Which of 13 crystals that contain cobalt has a longitudinal speed of sound of 4.1 km/s, within 0.1 km/s? Candidates are calculated one after another with EAM in LAMMPS 22 Jul 2025. The mean atomic mass, already known for each candidate, is listed below.

| candidate | mean atomic mass (u) |
|---|---|
| CoNi3Cu8Ag4 (P3m1) | 73.4 |
| Fe2CoAg (Pmmm) | 69.6 |
| Al2CoCu2 (R3m) | 48.0 |
| CoNi2Pd (P-6m2) | 70.7 |
| CoCu (Pmmn) | 61.2 |
| Fe2CoNi3Pd2 (C2/m) | 69.9 |
| FeCoNiPd (Pmmm) | 70.0 |
| FeCoNi2 (Cmmm) | 58.0 |
| CoCu5Pt (Cm) | 81.7 |
| Co3NiCu5Pt (P4mm) | 74.8 |
| FeCoPd (P3m1) | 73.7 |
| CoCu2Pt (P4mm) | 95.3 |
| Co9Ag (Amm2) | 63.8 |

Among crystals that contain cobalt, a higher mean atomic mass has mostly been found together with a lower longitudinal speed of sound in earlier calculations, and the search is guided accordingly.

For Al2CoCu2, the first candidate, the longitudinal speed of sound comes out as 4.6 km/s. Since the value is too high, Co9Ag is calculated next for its higher mean atomic mass of 63.8 u. The result is 5.3 km/s. Co9Ag does not follow the rule of thumb, as its result moved away from the target. The mean atomic mass thus does not account for everything, and the search is continued. Since the value is too high, CoCu2Pt is calculated next for its higher mean atomic mass of 95.3 u. The result is 4.1 km/s. This crystal is therefore the one that was sought, and the search ends.